Out of 9 crystals that contain selenium we seek one whose formation energy is −0.851 eV/atom to within 0.030 eV/atom, computing the formation energy for one candidate at a time with PBE+D3(BJ) in VASP.

Earlier calculations give the volume per atom for every candidate, as the following table shows.

| candidate | structure | volume per atom (Å³) |
|---|---|---|
| Ta2W2Se3S5 | P3m1 | 18.99 |
| Mo4TeSe5S2 | P3m1 | 19.57 |
| VAgP2Se6 | C2 | 22.47 |
| WMoSeS3 | Cm | 17.94 |
| TaWSe2S2 | P3m1 | 19.31 |
| Li4H4SeSO10 | P1 | 10.59 |
| ReMoSe4 | Cm | 19.57 |
| GaIn3Se4 | P2_1/m | 28.20 |
| Hf2TiSe6 | P-3m1 | 22.95 |

For crystals that contain selenium, earlier results suggest that the volume per atom and the formation energy mostly rise together. Candidates with a larger volume per atom are therefore expected to have a higher formation energy.

Candidate 1 is WMoSeS3, giving −0.885 eV/atom. Because the last result falls short of the target, Ta2W2Se3S5 is taken next for its larger volume per atom of 18.99 Å³. Its result is −0.909 eV/atom. With Ta2W2Se3S5 the value moved away from the target, contrary to the rule of thumb. The volume per atom evidently does not decide everything, and the search goes on. Since the value is too low, the next crystal should have a larger volume per atom. The choice is Mo4TeSe5S2, at 19.57 Å³, and it yields −0.687 eV/atom. Since the value is too high, the next crystal should have a smaller volume per atom. The choice is TaWSe2S2, at 19.31 Å³, and it yields −0.851 eV/atom. This value satisfies the tolerance, and the search among the crystals stops with this one.